The task here is to find the biaxial strain in the (100) plane at which SnO2 (rutile) has a minimum direct gap of 5.90 eV, allowing 0.02 eV either way. The calculations use M08-SO in VASP 6.6.1. The crystal structures used here had already been relaxed with HSE06. I can only run the calculation at the following settings: 0, +1, +2 and +3 %.

My first run is at 0 %. The result is 6.17 eV.
My first run used a setting at the end of the range, and its value came out too high. Only settings on one side remain, so I try +2 % next, which gives 5.90 eV.
This result lies within the tolerance of the target value, so no further run is needed.